The question here concerns SiO2 (P4_12_12): what thickness of a film with (001) faces brings its mean nearest-neighbour distance to 1.563 Å, give or take 0.002 Å? Calculations with r2SCAN, carried out in the unnamed code, provide the answer. In answering it, we can draw only on calculations at 5.3, 10.6, 15.8 and 21.1 Å, the settings at which runs are possible.

At 15.8 Å, the initial run gives a value of 1.595 Å.

So far the value is above the target. To learn which way to go, we make a second run at 5.3 Å, and it returns 1.562 Å.

At 5.3 Å we obtain 1.562 Å, close enough to 1.563 Å, so the search is complete after two runs.